I have 8 crystals of space group P-43m to choose from and want one with a maximum zone-centre phonon frequency without LO shift of 391 cm⁻¹, within 20 cm⁻¹. The maximum zone-centre phonon frequency without LO shift is calculated with r2SCAN in GPAW, candidate by candidate.

I start from the mean nearest-neighbour distance of each candidate, known from earlier calculations:

| candidate | mean nearest-neighbour distance (Å) |
|---|---|
| TaCu3Te4 | 2.6084 |
| CdHg3Se4 | 2.6665 |
| Zn4TeSe3 | 2.4840 |
| AlB3As4 | 2.1626 |
| Ge5C3 | 2.0859 |
| Si3Ge4Sn | 2.4487 |
| ZnHg3Te4 | 2.7296 |
| Si7Sn | 2.4021 |

Earlier results for crystals of space group P-43m show that those with a larger mean nearest-neighbour distance mostly have a lower maximum zone-centre phonon frequency without LO shift. I use this to guide my choice.

First I calculate Si7Sn, which gives 487 cm⁻¹. Since the value is too high, I choose a crystal with a larger mean nearest-neighbour distance, namely Zn4TeSe3 at 2.4840 Å. Its result is 201 cm⁻¹. Fitting a straight line through the two latest results, I estimate a mean nearest-neighbour distance of about 2.4296 Å. No remaining crystal is closer than Si3Ge4Sn, with 2.4487 Å, which gives 397 cm⁻¹. With this crystal I have found the one with 391 cm⁻¹, after three runs in all.